### Finding the biaxial strain in its plane that gives CrI3 (single layer) a wanted electron affinity

At which biaxial strain in its plane does CrI3 (single layer) have an electron affinity of 4.429 eV, within 0.006 eV? We answer this question with PBEsol calculations in VASP. Only the settings 0, +0.75, +1.5 and +3 % are open to us for calculations.

At +0.75 %, our first run yields 4.403 eV. Because the result is too low and one run gives no direction, we add a run at 0 %, which yields 4.376 eV. The last two runs suggest, by a straight line, that the target lies at about +1.47 %. We therefore run at +1.5 %, the closest available choice, and get 4.430 eV. The result falls within the tolerance, so no further run is needed.